### MoTe2 (single layer): finding the right biaxial strain in its plane for a target film height

So for MoTe2 (single layer), we're looking for the biaxial strain in its plane where the film height comes out at 4.09 Å, within 0.01 Å. The runs are PBE, done in GPAW. We can't pick any setting we like. We can run at 0, +1.5, +3 and +6 %, and only there.

Start with 0 %. It comes out at 4.13 Å. The first run used the extreme setting. Its value came out too high. That leaves one direction. We try +3 % and get 4.06 Å. Draw a straight line through the last two runs. It hits the target at about +1.7 %. The nearest setting we can use is +1.5 %. There we get 4.09 Å. Close enough to 4.09 Å. We can stop.